Search among 10 crystals of space group R3m for a maximum zone-centre phonon frequency without LO shift of 565.3 cm⁻¹ within 10.0 cm⁻¹, calculating one candidate at a time with SevenNet-l3i5 in SevenNet.

The volume per atom of each candidate is known from earlier calculations.

| candidate | volume per atom (Å³) |
|---|---|
| Ti4VCN4 | 9.6 |
| In2AsP | 28.0 |
| MgZnTe2 | 32.1 |
| Al2Cu2Rh | 13.8 |
| GaHgSbS | 28.6 |
| SnPbTeS | 29.6 |
| Mg3Al2O6 | 10.8 |
| Mg3Zn2Se2S3 | 23.4 |
| SrHfO3 | 14.2 |
| NbWC | 13.6 |

Among crystals of space group R3m, a larger volume per atom has mostly gone with a lower maximum zone-centre phonon frequency without LO shift in earlier results. The choice follows this. Beginning with GaHgSbS, the result is 274.3 cm⁻¹. The result is too low, so SrHfO3 follows, its volume per atom smaller at 14.2 Å³. Result 558.9 cm⁻¹. This crystal meets the target of 565.3 cm⁻¹ within tolerance. Search ends.